# Screening crystals of three elements by band gap

10 crystals of three elements are candidates. Target band gap: 1.16 eV, within 0.10 eV. Each is calculated in turn with G0W0@LDA in ABINIT 10.8.3. All structures had been relaxed with PBEsol before these calculations.

The candidates, with mean atomic mass as already known:

<table>
<tr><th>candidate</th><th>mean atomic mass (u)</th></tr>
<tr><td>ZrGeO4 (P-4m2)</td><td>38.0</td></tr>
<tr><td>AlGa2As3 (P3m1)</td><td>65.2</td></tr>
<tr><td>AlInAs2 (P-4m2)</td><td>72.9</td></tr>
<tr><td>HfTiO4 (P4/mmm)</td><td>48.4</td></tr>
<tr><td>HfSiO4 (Cmmm)</td><td>45.1</td></tr>
<tr><td>YTaO4 (Cmmm)</td><td>55.6</td></tr>
<tr><td>CaZn2P2 (P-3m1)</td><td>46.6</td></tr>
<tr><td>Al2GaAs3 (P3m1)</td><td>58.1</td></tr>
<tr><td>Y2InN3 (P-3m1)</td><td>55.8</td></tr>
<tr><td>SnSiO4 (Cmmm)</td><td>35.1</td></tr>
</table>

The choice is guided by earlier results for crystals of three elements: where the mean atomic mass is higher, the band gap is mostly smaller.

The first candidate, Al2GaAs3, gives 1.63 eV. The result is too high, so AlGa2As3 follows, its mean atomic mass higher at 65.2 u. Result 1.21 eV. This is the crystal sought, found after two runs.